My target is a density of 5.583 g/cm³ for ZrHf2S6 (R-3), with a tolerance of 0.010 g/cm³. I vary the biaxial strain in the (0001) plane and calculate each setting with vdW-DF-cx in SIESTA 5.4.2. For this question I am limited to the settings -1, 0, +1 and +2 %, and I cannot place runs between them.

At 0 % I get 5.494 g/cm³.

The value so far was too low. Since stretching a crystal usually lowers its density, I moved to −1 %, on the side this points to, and obtained 5.585 g/cm³.

With that, the target of 5.583 g/cm³ is met within the tolerance, after two runs in total.